The question here is which of 11 crystals that contain calcium has a band gap of 5.104 eV, within 0.200 eV. We calculate the band gap one candidate at a time, with HSE06 in VASP 6.6.1.

Each candidate's formation energy is known from previous calculations and is listed below.

| candidate | formation energy (eV/atom) |
|---|---|
| Ca2Ti2S3O3 (Fmm2) | −2.4354 |
| Ca6SiSnO2 (Fm-3m) | −1.5930 |
| Ca2HfO4 (I4/mmm) | −3.2777 |
| CaSn3Se4 (Pm-3m) | −0.8530 |
| CsCaI3 (Cmcm) | −1.8415 |
| SrCa2AsN (P4/mmm) | −1.0699 |
| BaCaScNbO6 (R3) | −3.2592 |
| Ca2SiGeO6 (Fm-3m) | −2.6272 |
| Ca4ClF7 (Pm) | −3.7945 |
| CaInAgSe3 (Cm) | −0.9901 |
| Ca2NbAlO6 (Fm-3m) | −3.1095 |

For crystals that contain calcium, earlier calculations suggest that as formation energy rises, band gap tends to fall. The choice of the next candidate follows this trend.

Our first calculation is for CsCaI3, with a result of 4.624 eV.

Below target. Going to a lower formation energy, we calculate Ca2Ti2S3O3 (−2.4354 eV/atom) and get 1.617 eV.

With Ca2Ti2S3O3, the result moved away from the target. The formation energy is a useful guide here, but not a complete one. Since we fell short, the next choice is Ca4ClF7, with a lower formation energy of −3.7945 eV/atom. Its result is 7.340 eV.

The last two results, joined by a straight line, point to a formation energy near −3.2635 eV/atom. Running BaCaScNbO6, whose formation energy of −3.2592 eV/atom is the nearest among those left, gives 4.807 eV.

Going by a straight line through the last two points, the target should sit at a formation energy of about −3.3220 eV/atom. The best match still available is Ca2HfO4, with −3.2777 eV/atom. Its result is 5.113 eV.

This is the crystal we were looking for, and the search ends here.